We search 14 sheets that contain hafnium for a work function of 4.71 eV, within 0.04 eV, calculating one candidate at a time with PBE+D3(BJ) in VASP 6.6.1.

For each candidate, the mean nearest-neighbour distance from earlier calculations is given in the table.

```
candidate	form	mean nearest-neighbour distance (Å)
HfTaSe4	4 layers	2.614
HfNbS4	single layer	2.491
HfTaTe2S2	2 layers	2.599
Hf3TaSe8	2 layers	2.636
ZrHfVTe6	single layer	2.803
ZrHf3TeSe7	single layer	2.685
HfTaSn2S8	single layer	2.515
HfTiSe4	2 layers	2.583
HfTiTe10	2 layers	2.862
HfSnSe4	single layer	2.691
HfTiSe3S	2 layers	2.528
ZrHfTi2Se8	2 layers	2.585
ZrHfSe6	2 layers	2.574
HfTe2	parallel, Te over Hf	2.876
```

The choice is guided by earlier results for sheets that contain hafnium, in which a larger mean nearest-neighbour distance mostly coincides with a smaller work function.

We start with HfNbS4, which gives 5.35 eV. This lies above the target. With its larger mean nearest-neighbour distance of 2.691 Å, HfSnSe4 is calculated next and gives 5.77 eV. Contrary to the rule of thumb, HfSnSe4 lies further from the target. The mean nearest-neighbour distance alone does not decide the result, and the search goes on. Being above the target, this calls for a larger mean nearest-neighbour distance. HfTe2, at 2.876 Å, gives 4.73 eV. This result lies within the tolerance, so this crystal is the one looked for.